I am searching 12 crystals that contain tin for a minimum direct gap of 1.242 eV, within 0.100 eV, calculating one candidate at a time with HSE06 in VASP. Before these runs, the structures were relaxed with PBEsol. The mean atomic mass is already known for every candidate and is listed below.

```
candidate      structure  mean atomic mass (u)
SiGe4Sn             Imm2                    73
SiSnC2             P-4m2                    43
HfSnO4              Cmmm                    60
Ge3SnO8             C2/m                    39
SnPb4S5             R-3m                   111
Cu4Hg2GeSnTe8       Amm2                   117
Ge5SnN8             R-3m                    42
BaTi2SnO6          Fm-3m                    45
Si3GeSnC3             Cm                    39
Si4GeSn               Cm                    51
SiSn              P6_3mc                    73
Sr2TiSnO6          Fm-3m                    44
```

Among crystals that contain tin, a higher mean atomic mass has mostly gone with a smaller minimum direct gap in earlier results, so I let that guide the choice.

Candidate 1 is SnPb4S5. Result: 0.489 eV. That is too low, so next is a crystal with a lower mean atomic mass: SiGe4Sn, at 73 u. It gives 0.630 eV. Too low. I moved to Si4GeSn, whose mean atomic mass is lower (51 u), and got 1.244 eV. That matches 1.242 eV within tolerance, so I have my crystal.